Finding the biaxial strain in the (001) plane that gives MgZn4O5 (I-4) a desired strain normal to the plane

Suppose we need the strain normal to the plane of MgZn4O5 (I-4) to be 1.489 %, within 0.300 %. Calculations with PBEsol in VASP tell us which biaxial strain in the (001) plane achieves this. Calculations are available only at the following settings: -2, -1, +1 and +2 %.

The search opens with a run at -2 %, which gives 2.962 %.

The value so far is too high. Since a crystal that is stretched in a plane usually gets thinner across it, the next setting to try is +1 %, which gives -1.566 %.

A linear estimate from the last two points puts the target near -1.0 %, so we run at -1 %, the closest setting, and obtain 1.506 %.

The result lies within the tolerance of the target value, so no further runs are needed.